## Adjustment of biaxial strain in the (110) plane to a target lattice thermal conductivity at 300 K in BeTe (zinc blende)

Calculations with PBEsol, carried out in GPAW 26.7.0, are used to find the biaxial strain in the (110) plane at which BeTe (zinc blende) has a lattice thermal conductivity at 300 K of 73 W/(m K), to within 2 W/(m K). At settings other than 0, +1.2, +2.4 and +3.6 %, no runs could be done.

The calculation at 0 % serves as a starting point and gives 85 W/(m K). The value from the first run is too high, and that run used the extreme setting. Accordingly, the search continues on the one remaining side with +1.2 %, which gives 77 W/(m K). Since the result moved toward the target without reaching it, the next run is made further on, at +2.4 %. It yields 66 W/(m K). No available setting meets the tolerance. The target of 73 W/(m K) lies between the results for the neighbouring settings +1.2 % and +2.4 %, of which +1.2 % comes closer, at 77 W/(m K). A straight line through the two results reaches the target near +1.6 %.